For TiTa (Cmmm), the strain along [100] under uniaxial stress was sought at which the volume per atom equalled 17.655 Å³ to within 0.006 Å³. All runs used PBE in VASP 6.6.1. No runs could be made outside the settings -2.4, -1.2, 0, +1.2 and +2.4 %.

A first calculation at 0 % returned 17.667 Å³. Because stretching a crystal usually gives it more volume, and because the value so far was too high, the search continued with -2.4 %. This run gave 17.613 Å³. With the target between the values at -2.4 % and 0 %, -1.2 % was chosen next, giving 17.636 Å³. Between the neighbouring settings -1.2 % and 0 % the result crossed 17.655 Å³, but no available setting came within the tolerance. The best result was 17.667 Å³, from 0 %. A linear estimate placed the crossing near -0.5 %.

A complete log of the runs, in order of execution, follows.

| strain (%) | volume per atom (Å³) |
|---|---|
| 0 | 17.667 |
| -2.4 | 17.613 |
| -1.2 | 17.636 |